The band gap of H4CSN2 (Pnma) is to be brought to 4.96 eV, within 0.06 eV, by adjusting the pressure. All runs use DD-r2SCANH in the unnamed plane-wave code. The structures used here are those obtained from an earlier relaxation with HSE06+D3. Only the settings 0, 2, 4, 6 and 8 GPa are accessible to the calculations.

The first run, at 4 GPa, gives 5.38 eV. The value exceeds the target, and one run alone does not indicate the direction of change. A second run at 6 GPa yields 5.15 eV.

From the last two runs, a linear estimate puts the target at approximately 7.7 GPa. The nearest setting that can be used is 8 GPa, which gives 4.95 eV. This meets the target within the tolerance. The search concludes after three runs.